Searching among films with (0001) faces for a crystal with a target net spin moment per atom

Which of 12 films with (0001) faces has a net spin moment per atom of 1.62 μB, within 0.07 μB? The net spin moment per atom is calculated for one candidate at a time with PBE in the unnamed code.

The table below summarises the density of states near the Fermi level for each candidate, taken from earlier calculations.

<table>
<tr><th>candidate</th><th>crystal structure</th><th>film</th><th>DOS within 0.2 eV of the Fermi level (states/eV per atom)</th></tr>
<tr><td>Fe3Co2(0001)</td><td>R-3m</td><td>12.3 Å</td><td>0.81</td></tr>
<tr><td>Co(0001)</td><td>hcp</td><td>14.1 Å</td><td>0.89</td></tr>
<tr><td>Fe3CoPd(0001)</td><td>–</td><td>8 Å, Pd at the surface</td><td>0.98</td></tr>
<tr><td>PdPtRh(0001)</td><td>–</td><td>14 Å, Pt at the surface</td><td>2.01</td></tr>
<tr><td>Fe3CoNi(0001)</td><td>–</td><td>8 Å, Ni at the surface</td><td>0.88</td></tr>
<tr><td>Fe2Ni9Pt(0001)</td><td>P-3m1</td><td>12.4 Å</td><td>1.13</td></tr>
<tr><td>MnFe3Co(0001)</td><td>–</td><td>8 Å, Mn at the surface</td><td>1.10</td></tr>
<tr><td>Fe2Co5(0001)</td><td>–</td><td>14 Å, Fe at the surface</td><td>1.10</td></tr>
<tr><td>NiPdRh(0001)</td><td>–</td><td>14 Å, Ni at the surface</td><td>1.90</td></tr>
<tr><td>Co5Ag2(0001)</td><td>–</td><td>14 Å, Ag at the surface</td><td>0.77</td></tr>
<tr><td>Co5Ni2(0001)</td><td>–</td><td>14 Å, Ni at the surface</td><td>1.09</td></tr>
<tr><td>Co3W(0001)</td><td>P6_3/mmc</td><td>4.1 Å</td><td>1.14</td></tr>
</table>

Earlier results for films with (0001) faces show that those with a higher density of states near the Fermi level mostly have a smaller net spin moment per atom. This guides the choice of the next candidate. The first candidate is Fe3Co2(0001), with a net spin moment per atom of 2.29 μB. The value is too high, so the search turns to a higher density of states near the Fermi level: Co3W(0001), at 1.14 states/eV per atom, gives 0.48 μB. Joining the last two results by a straight line gives a density of states near the Fermi level of roughly 0.93 states/eV per atom for the target. The nearest candidate left is Co(0001) (0.89 states/eV per atom), and it gives 1.61 μB. The deviation is within the tolerance. The crystal sought has therefore been found after three runs.